**Selecting a crystal by band gap from among crystals that contain nitrogen**

Among 15 crystals that contain nitrogen, we look for one whose band gap lies within 0.100 eV of 1.050 eV. The calculations use CP2K 2026.2 at the PBE+D3(BJ) level, one candidate at a time. These calculations start from structures that had already been relaxed with PBEsol. The mean atomic mass of each candidate is already known and is listed below.

```
candidate      structure  mean atomic mass (u)
Ga2InN3               R3                 49.38
Al2Ga2PN3             Pm                 33.30
BNO4                 I-4                 14.80
GaInN2              R-3m                 53.14
Al3GaIn2N6            Cm                 38.70
Si3Ge3N8              Cc                 29.59
AlGaInN3            P3m1                 42.26
Ca3NCl3            Pm-3m                 34.37
GaSbPN                Pm                 59.12
LiZnN       half-Heusler                 28.78
In2PN             Pmc2_1                 68.66
InAlN2              P3m1                 42.45
Ba2ZnN2           I4/mmm                 73.61
Sr6SbPN2          P4/mmm                 70.65
Ge3N4               P31c                 39.13
```

Earlier results for crystals that contain nitrogen show that those with a higher mean atomic mass mostly have a smaller band gap, and this guides the choice of the next candidate.

First, BNO4 is calculated, giving 6.497 eV.

Too high. The next choice is In2PN, whose mean atomic mass of 68.66 u is higher, and it yields 0.000 eV.

From the last two results, a linear estimate places the target at about 59.96 u in mean atomic mass. Among those left, GaSbPN is nearest, with 59.12 u, and returns 0.000 eV.

The last result is short of the target, so the search moves to Ga2InN3, which has a lower mean atomic mass (49.38 u). It returns 0.862 eV.

A linear estimate from the last two results suggests a mean atomic mass of roughly 47.26 u. The nearest remaining candidate is InAlN2, at 42.45 u, which yields 0.986 eV.

This is the crystal the search was looking for, so it ends here.